We look for the strain along [001] under uniaxial stress at which the band gap of ScInN2 (Pmn2_1) reaches 1.452 eV, within 0.005 eV, using PBEsol in VASP. Only the settings 0, +0.8, +1.6 and +2.4 % are available for runs.

Starting at 0 %, the calculation yields 1.516 eV. Because the first run already sat at one end of the range and came out too high, the search can only move to one side. With +0.8 %, the result is 1.485 eV. Drawing a straight line through the last two points puts the target near +1.65 %. We run the closest available setting, +1.6 %, and get 1.454 eV. Since this falls within the tolerance, no further run is needed.